This search looks for the strain along [001] under uniaxial stress that gives Cu (fcc) a volume per atom of 11.88 Å³, allowing 0.01 Å³. All runs are done in LAMMPS 22 Jul 2025 with EAM. For this search, runs are limited to -1.5, 0, +1.5 and +3 %.

The search starts at −1.5 %, which gives 11.78 Å³. So far the result is too low. It is known that stretching a crystal usually gives it more volume. The next setting is therefore 0 %, and it yields 11.81 Å³. The last two runs define a straight line that meets the target at about +3.5 %. At +3 %, the nearest setting available, the result is 11.88 Å³. That lies within the tolerance, so no further run is needed. Total: three runs.